Searching films that contain hafnium for a chosen density of states near the Fermi level

Using the unnamed code with PBEsol, the density of states near the Fermi level is calculated for one candidate at a time, to find which of 14 films that contain hafnium has a value of 0.84 states/eV per atom, within 0.02 states/eV per atom.

The mean nearest-neighbour distance of each candidate is already known from earlier calculations and is listed in the table below.

```json
[
  {"candidate": "Hf13Ti2Si10(101)", "crystal structure": "–", "film": "8 Å, Ti at the surface", "mean nearest-neighbour distance (Å)": 2.583},
  {"candidate": "Hf2Si(100)", "crystal structure": "I4/mcm", "film": "6.5 Å", "mean nearest-neighbour distance (Å)": 2.668},
  {"candidate": "ZrHfSi2(100)", "crystal structure": "Pmn2_1", "film": "7.5 Å", "mean nearest-neighbour distance (Å)": 2.533},
  {"candidate": "Hf4CdAu(110)", "crystal structure": "–", "film": "9 Å, Cd at the surface", "mean nearest-neighbour distance (Å)": 2.868},
  {"candidate": "HfPtSi2(010)", "crystal structure": "Pmn2_1", "film": "5.7 Å", "mean nearest-neighbour distance (Å)": 2.480},
  {"candidate": "Zr3Hf4TiSi8(001)", "crystal structure": "–", "film": "12 Å, Ti at the surface", "mean nearest-neighbour distance (Å)": 2.537},
  {"candidate": "ZrHf4C5(110)", "crystal structure": "C2/m", "film": "12.3 Å", "mean nearest-neighbour distance (Å)": 2.199},
  {"candidate": "HfTiN(100)", "crystal structure": "Cmmm", "film": "10.4 Å", "mean nearest-neighbour distance (Å)": 2.107},
  {"candidate": "Hf2Pd(100)", "crystal structure": "I4/mmm", "film": "6.5 Å", "mean nearest-neighbour distance (Å)": 2.720},
  {"candidate": "HfTa2NbC4(010)", "crystal structure": "C2/m", "film": "7.9 Å", "mean nearest-neighbour distance (Å)": 2.147},
  {"candidate": "Hf2Ti2PdSi6Ge(100)", "crystal structure": "–", "film": "9 Å, Pd at the surface", "mean nearest-neighbour distance (Å)": 2.531},
  {"candidate": "ZrHfN(100)", "crystal structure": "Cmmm", "film": "3.7 Å", "mean nearest-neighbour distance (Å)": 2.178},
  {"candidate": "HfNi2Si2(100)", "crystal structure": "I4/mmm", "film": "3.7 Å", "mean nearest-neighbour distance (Å)": 2.310},
  {"candidate": "Hf3N2(11-20)", "crystal structure": "R-3m", "film": "9.6 Å", "mean nearest-neighbour distance (Å)": 2.157}
]
```

Previous results for films that contain hafnium indicate that the density of states near the Fermi level is mostly higher where the mean nearest-neighbour distance is larger. This relation guided the search. The first candidate is Hf4CdAu(110), and its density of states near the Fermi level comes out as 1.26 states/eV per atom. This is too high, so the next candidate has a smaller mean nearest-neighbour distance: HfPtSi2(010), with 2.480 Å. It gives 0.50 states/eV per atom. The last two results give a straight line. The target lies at a mean nearest-neighbour distance of about 2.654 Å. Of the candidates left, Hf2Si(100) is closest (2.668 Å). It gives 0.84 states/eV per atom. This matches the target of 0.84 states/eV per atom within the tolerance, so the search among the crystals ends here.